Adjustment of biaxial strain in the (0001) plane to set the band gap of LaYAl2O6 (R32)

This section determines, by HSE06@PBE calculations in GPAW, the biaxial strain in the (0001) plane that brings the band gap of LaYAl2O6 (R32) to 6.683 eV within 0.004 eV. Structures: relaxed with PBE prior to these calculations. Runs can be performed at -1, -0.5, 0, +0.5 and +1 %, and at no other setting.

Starting at 0 %, the result is 6.675 eV. The value is below the target. To find which way the setting must move, a second run is made at +0.5 %, which gives 6.684 eV.

This meets the target: at +0.5 % the value is 6.684 eV. Exact 6.683 eV: about +0.444 %, by interpolation between runs.